Screening films with (11-20) faces by electron affinity

We search 13 films with (11-20) faces for an electron affinity of 3.564 eV, allowing 0.060 eV. One candidate at a time is calculated with PBE in the unnamed code.

Earlier calculations give the band gap of each candidate:

```
candidate           crystal structure    film  band gap (eV)
Ga2SbP(11-20)                     R3m   6.2 Å           0.19
AlGaAsN(11-20)                   P3m1   3.6 Å           2.17
BaCaGa4P4(11-20)                P-3m1   7.9 Å           0.16
GePb3C2(11-20)                   P3m1   4.0 Å           0.50
In2SbP(11-20)                    P3m1   8.9 Å           0.98
Ga5As4P(11-20)                    R3m   6.0 Å           0.38
GaInAsP(11-20)                    R3m  12.4 Å           0.95
Be3CdTe2S2(11-20)                 R3m   3.9 Å           2.64
AlIn4Sb3As2(11-20)                R3m   4.5 Å           1.28
CdPbSeS(11-20)                    R3m   4.2 Å           1.93
In4SbAs3(11-20)                  P3m1   8.9 Å           0.91
CdPbTe2(11-20)                   R-3m   9.0 Å           0.76
GaInAsN(11-20)                    R3m   3.7 Å           1.24
```

For films with (11-20) faces, earlier results link band gap and electron affinity: where the band gap is larger, the electron affinity is mostly smaller. This trend guides the choice.

For the first candidate, GaInAsP(11-20), the result is 4.120 eV.

Above the target: the next choice is CdPbSeS(11-20), with a larger band gap of 1.93 eV, giving 3.366 eV.

The value falls short of the target. A crystal with a smaller band gap is next, AlIn4Sb3As2(11-20) with 1.28 eV, and it gives 3.709 eV.

Outcome of the search: no crystal found. The guiding rule, applied to the data collected, narrows the band gap of the wanted crystal to the range from 1.28 eV to 1.93 eV. No candidate left untried has a band gap inside it. Closest so far: AlIn4Sb3As2(11-20), at 3.709 eV.